Calculations with PBE, run in ABINIT, are made one candidate at a time to find which of 14 crystals that contain iron reaches a degree of spin polarisation near the Fermi level of 74.58 %, within 3.00 %. The table below lists the mean atomic mass of each candidate, which is already known.

| candidate | structure | mean atomic mass (u) |
|---|---|---|
| Fe3Si | Cu3Au type | 48.9 |
| FeCoB2 | Pmn2_1 | 34.1 |
| FeCoB2 | Amm2 | 34.1 |
| Fe3Sb | Cu3Au type | 72.3 |
| Ba2VFeO6 | P4/mmm | 47.7 |
| FeO | rock salt | 35.9 |
| Sr2Fe2O5 | P4/mmm | 40.8 |
| FeB | I4_1/amd | 33.3 |
| GaFe2P | P2_1 | 53.1 |
| FeB | Pnma | 33.3 |
| TiFeO3 | R-3 | 30.3 |
| TaFePb2S6 | Fm-3m | 84.4 |
| FeCo | CsCl type | 57.4 |
| VFe | CsCl type | 53.4 |

For crystals that contain iron, earlier results suggest that the mean atomic mass and the degree of spin polarisation near the Fermi level tend to move in opposite directions. Candidates with a higher mean atomic mass are therefore expected to have a lower degree of spin polarisation near the Fermi level. For TaFePb2S6, the first candidate, the calculated degree of spin polarisation near the Fermi level is 32.48 %. This is too low, so a crystal with a lower mean atomic mass is tried next: VFe, whose mean atomic mass is 53.4 u. It gives 56.70 %. A linear estimate from the last two results places the target near a mean atomic mass of 30.5 u. The closest remaining candidate is TiFeO3 (30.3 u), which yields 100.00 %. A linear estimate based on the last two results points to a mean atomic mass of about 43.9 u, and Sr2Fe2O5, the nearest remaining candidate at 40.8 u, yields 73.42 %. The search is complete. The 73.42 % found for Sr2Fe2O5 lies within the tolerance.